At what biaxial strain in the (100) plane does the static permittivity of HfSiO4 (Cmmm) reach 36.4, within 0.8? To be settled by PBE calculations in VASP 6.6.1. The available settings are -2.4, -1.2, 0 and +1.2 %. No runs are possible between or beyond them.

At 0 % the result is 24.9. The value is too low, but a single run gives no direction. Tried -1.2 % next and got 21.4. Reversed direction after a step the wrong way. The run at +1.2 % gives 35.9. This is close enough to 36.4, so the search ends here, after three runs.

Each of the runs above appears in the following table, in chronological order.

```
strain (%)  static relative permittivity
0                                   24.9
-1.2                                21.4
1.2                                 35.9
```